### Search over pressure for the target lattice parameter a of Sb2TeSe2 (R-3m)

For Sb2TeSe2 (R-3m), we vary the pressure and calculate the lattice parameter a with rVV10 in the unnamed plane-wave code until it meets 4.2106 Å, within 0.0020 Å. The search is limited to the settings 0, 0.5, 1 and 2 GPa.

A first run at 0 GPa returns 4.2222 Å. Because pressure usually shortens the lattice parameters, a result that is too high points to 1 GPa as the next setting. That run gives 4.1973 Å. The last two runs, joined by a straight line, point to roughly 0.47 GPa. At 0.5 GPa, the nearest available setting, the result is 4.2093 Å. This lies within the tolerance of the target, so the search ends here.